### A target maximum atomic spin moment among elemental crystals

The target is a maximum atomic spin moment of 1.71 μB, with a tolerance of 0.05 μB, among 8 elemental crystals. Each candidate is calculated in turn with optB88-vdW in VASP.

The table below lists the density of states near the Fermi level of each candidate, taken from earlier calculations.

| candidate | structure | DOS within 0.2 eV of the Fermi level (states/eV per atom) |
|---|---|---|
| Ni | fcc | 1.7 |
| Co | fcc | 1.2 |
| Ni | I4/mmm | 1.4 |
| Mn | bcc | 2.1 |
| Fe | bcc | 1.0 |
| Ti | bcc | 2.2 |
| Co | I4/mmm | 1.3 |
| Co | hcp | 0.9 |

Earlier results for elemental crystals show that those with a higher density of states near the Fermi level mostly have a smaller maximum atomic spin moment. This guides the choice of candidates. First in line is Fe, with a maximum atomic spin moment of 2.12 μB. That is too high, so a crystal with a higher density of states near the Fermi level comes next: Co (I4/mmm), with 1.3 states/eV per atom. It gives 1.71 μB. This crystal is the one that was looked for, found after two runs.